Crystals that contain phosphorus with a target effective hole mass: a computational search

A crystal with an effective hole mass of 0.131 mₑ within 0.030 mₑ is sought among 14 crystals that contain phosphorus. The calculations, performed one candidate at a time, employ r2SCAN in the unnamed code. Earlier calculations provide the minimum direct gap for every candidate, as summarised in the following table.

| candidate | minimum direct gap (eV) |
|---|---|
| Al6SbAs3P2 (Cm) | 1.9 |
| AlGa2P3 (I-4m2) | 2.1 |
| HfRhP (half-Heusler) | 1.3 |
| AlGa3Sb3P (Pmm2) | 0.5 |
| In5As2P3 (Imm2) | 0.6 |
| Mg3P2 (P-3m1) | 2.5 |
| FePI (Pmn2_1) | 0.9 |
| Al5AsP4 (I-4) | 2.3 |
| AlGa2In3P6 (Cm) | 1.5 |
| AlGa2In2P5 (I-4m2) | 1.8 |
| Al3In3SbAs3P2 (P31m) | 1.2 |
| Ba2SbPO6 (Fm-3m) | 3.2 |
| Ga5As2P3 (Imm2) | 1.7 |
| K3PSe2S2 (Fmm2) | 2.5 |

The choice of the next candidate is informed by earlier results for crystals that contain phosphorus, in which the effective hole mass tends to be larger where the minimum direct gap is larger. We begin with AlGa2In2P5, for which the effective hole mass comes out as 0.245 mₑ. The value lies above the target. The next candidate, AlGa2In3P6, has a smaller minimum direct gap of 1.5 eV and gives 0.280 mₑ. The result for AlGa2In3P6 moved away from the target, contrary to the rule of thumb, indicating that the minimum direct gap is not the only factor. The search continues. With the result too high, Al3In3SbAs3P2 is selected for its smaller minimum direct gap (1.2 eV). Its calculated value is 0.220 mₑ. A linear estimate places the target at a minimum direct gap of about 0.8 eV. Among the candidates still available, FePI (0.9 eV) lies nearest and returns 0.651 mₑ. For FePI, the value departed from the target against expectation, so the minimum direct gap alone does not determine the outcome. The search proceeds nonetheless. With the result too high, AlGa3Sb3P is selected for its smaller minimum direct gap (0.5 eV). Its calculated value is 0.116 mₑ. With this result, the desired crystal has been found after five runs in total.